Setting the biaxial strain in the (0001) plane so that SiO2 (P6_222) has the required band gap

Problem: at which biaxial strain in the (0001) plane does the band gap of SiO2 (P6_222) reach 8.154 eV, to within 0.006 eV? This is answered by calculations with PBE0@PBE in GPAW. All structures were first relaxed using PBE. Only -1.2, 0, +1.2 and +2.4 % may be used as settings for the runs.

Starting at 0 %, the calculation gives 8.139 eV. The result is too low. To find the direction a second run is needed: at +1.2 % it gives 8.103 eV. The last step went the wrong way, so we go to -1.2 %, on the other side. It gives 8.155 eV. That lies within the tolerance, and the search is complete after three runs.